Picking a crystal by its mean nearest-neighbour distance from crystals of space group P-6m2

Among 16 crystals of space group P-6m2, which one has a mean nearest-neighbour distance of 2.227 Å, within 0.030 Å? I find out with r2SCAN calculations in VASP, one crystal at a time. I list the known mean atomic mass for each candidate here.

| candidate | mean atomic mass (u) |
|---|---|
| InCuAg2 | 98.5 |
| Ti6CrAlC4 | 34.5 |
| Mn4AsC2Cl | 44.3 |
| Ta2AsP | 116.9 |
| CuAgBi2O4 | 81.7 |
| SrPt2PbO6 | 78.1 |
| Ti2CN | 30.4 |
| Al2NiAg | 55.1 |
| ZrTi7S8 | 42.7 |
| NbIr6W | 178.8 |
| Li2CdPb | 83.4 |
| V5W2N7 | 51.5 |
| HfTi5N6 | 41.8 |
| HfNbCN | 74.4 |
| ZrNbN2 | 53.0 |
| NbVCN | 42.5 |

For crystals of space group P-6m2, a higher mean atomic mass has mostly gone with a larger mean nearest-neighbour distance in earlier results, and this guides my choice.

1. I begin the search with ZrTi7S8 and obtain 2.486 Å.
2. This is too high, so I take a crystal with a lower mean atomic mass next: Ti2CN, whose mean atomic mass is 30.4 u. It gives 2.049 Å.
3. I draw a straight line through the last two points and read off a mean atomic mass of about 35.4 u. Among those left, Ti6CrAlC4 (34.5 u) is nearest, and I get 2.233 Å.

This is the crystal I was after, which ends the search.